Target: a mean nearest-neighbour distance of 2.4305 Å ± 0.0020 Å for Si4Ge5Pb (I-4m2), by adjusting the biaxial strain in the (001) plane. Calculations: PET-OMAD-S, UPET. Settings available for runs: -2, -1, 0, +1 and +2 %. Intermediate values are not covered.

Starting at 0 %, the result is 2.4387 Å. The current result is too high, and stretching a crystal usually moves its atoms apart. The search therefore moves to -2 % and obtains 2.4214 Å. The last two runs, joined by a straight line, point to about -0.9 %. The closest setting we can use is -1 %, giving 2.4302 Å. This matches the target of 2.4305 Å within tolerance. The search stops after three runs.